Controlling the mean nearest-neighbour distance of MgZnO2 (P3m1) with the biaxial strain in the (0001) plane: a worked exercise

Problem: at which biaxial strain in the (0001) plane does the mean nearest-neighbour distance of MgZnO2 (P3m1) reach 2.007 Å, within 0.001 Å? We answer this with calculations using SevenNet-l3i5 in SevenNet. Runs are possible only at the settings 0, +0.5, +1 and +1.5 %.

Start with a run at +0.5 %. This gives 2.003 Å.

The value so far is too low. We know that stretching a crystal usually moves its atoms apart. This tells us which side to search. The next setting is +1.5 %, and it gives 2.011 Å.

The linear estimate is +1.00 %. Of the available settings, +1 % is nearest. It yields 2.007 Å.

This is within the tolerance. The search ends here.